For GaIn3As4 (Pmm2), the share of As replaced by Sb is sought at which the lattice parameter c comes to 6.293 Å, with a tolerance of 0.020 Å. The runs are PBEsol calculations performed in VASP 6.6.1. The set of settings at which runs are possible is limited to 0, 12.5, 50, 75 and 100 %.

Starting at 50 %, the calculation returns 6.210 Å. This is too low, and a single run does not show in which direction to move. A second run is therefore made at 100 %, giving 6.419 Å. The straight line through the two most recent results meets the target at roughly 70 %. At 75 %, the nearest setting that can be used, the calculation gives 6.304 Å. The target, 6.293 Å, is thus reached within the tolerance after three runs.